# Finding the thickness of a film with (110) faces that gives GaSb (zinc blende) the wanted ionisation energy

The question here is what thickness of a film with (110) faces brings the ionisation energy of GaSb (zinc blende) to 4.478 eV, to within 0.007 eV. Calculations with PBEsol in VASP 6.6.1 answer it. Calculations were possible at 4.3, 8.6, 13 and 17.3 Å, and at no other settings.

Starting point 8.6 Å, result 4.533 eV. That's too high, and one run doesn't show which way to go, so the next is at 13 Å. It gives 4.483 eV. This one is inside the tolerance, and the search ends with two runs.